Which of 13 crystals of space group P6_3mc has an effective electron mass of 0.727 mₑ, within 0.030 mₑ? We calculate the effective electron mass for one candidate at a time, with PBEsol in VASP 6.6.1.

Earlier calculations give the minimum direct gap of each candidate. The table lists them.

\begin{tabular}{lr}
\hline
candidate & minimum direct gap (eV) \\
\hline
ZnPbSe2 & 1.324 \\
AlNO4 & 4.563 \\
RbCdI3 & 1.814 \\
Si2SnC3 & 2.383 \\
RbCdCl3 & 3.453 \\
CdSe & 0.483 \\
CaAlAsO & 2.305 \\
SiCO4 & 5.847 \\
Zn2CdTe3 & 0.838 \\
RbCdBr3 & 2.684 \\
CdTe & 0.664 \\
ZnBeS2 & 3.158 \\
ZnPbS2 & 0.903 \\
\hline
\end{tabular}

Earlier results for crystals of space group P6_3mc show that those with a larger minimum direct gap mostly have a larger effective electron mass. We use this to guide the choice. The search begins with CdTe, at an effective electron mass of 0.056 mₑ. The result lies below the target. The next candidate needs a larger minimum direct gap. We take AlNO4 (4.563 eV) and get 0.744 mₑ. So this crystal is the one we want. The search ends.